Finding the biaxial strain in the (0001) plane that gives NaNbO3 (R-3) a chosen minimum direct gap

We seek the biaxial strain in the (0001) plane at which NaNbO3 (R-3) has a minimum direct gap of 5.51 eV, to within 0.01 eV, and we use HSE06 in Quantum ESPRESSO to find it. The crystal structures used here come from an earlier relaxation with r2SCAN. Our calculations admit no settings other than -2, -1, 0, +1 and +2 %.

The search opens with a run at 0 %. It yields 5.67 eV. This value is too high, and one run does not tell us which way to go, so we add a second run at -2 %. It gives 5.75 eV. Since the last change leads the wrong way, the next run goes to +1 % on the other side. It yields 5.59 eV. A straight line through the two latest runs meets the target near +2.5 %. The closest setting on offer is +2 %. It returns 5.51 eV. This lies within the tolerance, and the search ends after four runs.